You wanted to know which of the 12 films with (110) faces that contain carbon has an electron affinity of 2.698 eV, within 0.100 eV. Since the electron affinity has to be calculated for one candidate at a time, I ran them one after another with HSE06@PBE in GPAW 26.7.0. The geometries come from an earlier relaxation with PBEsol, not from these calculations. Earlier calculations give the band gap for every candidate, and I have collected these in the following table.

| candidate | crystal structure | film | band gap (eV) |
|---|---|---|---|
| NaC(110) | I4_1/acd | 11.9 Å | 4.42 |
| SiCO4(110) | C222_1 | 4.4 Å | 8.42 |
| HfC(110) | zinc blende | 7.1 Å | 1.03 |
| C(110) | diamond | 5.0 Å, H-capped | 3.18 |
| SiC(110) | zinc blende | 9.3 Å, H-capped | 2.98 |
| Li4PC2N3(110) | Amm2 | 6.0 Å | 3.75 |
| Si3Ge2C3(110) | Fmm2 | 9.5 Å | 0.42 |
| SnC(110) | zinc blende | 3.6 Å, H-capped | 3.86 |
| InB3P4C8(110) | – | 11 Å, In at the surface | 0.70 |
| Si3GeC2(110) | C222_1 | 13.6 Å | 1.09 |
| BPC2(110) | P222_1 | 8.6 Å | 0.86 |
| BC2N(110) | P222_1 | 10.2 Å | 1.22 |

The choice was guided by earlier results for films with (110) faces that contain carbon, where those with a larger band gap mostly have a smaller electron affinity.

The search began with SiCO4(110), at 1.560 eV. Since the result was below the target, I moved to SnC(110), with a smaller band gap of 3.86 eV, and got 1.634 eV. Being too low, the result pointed to a crystal with a smaller band gap. That was SiC(110), at 2.98 eV, with a result of 2.729 eV. This is therefore the crystal the search was meant to find, reached after three runs.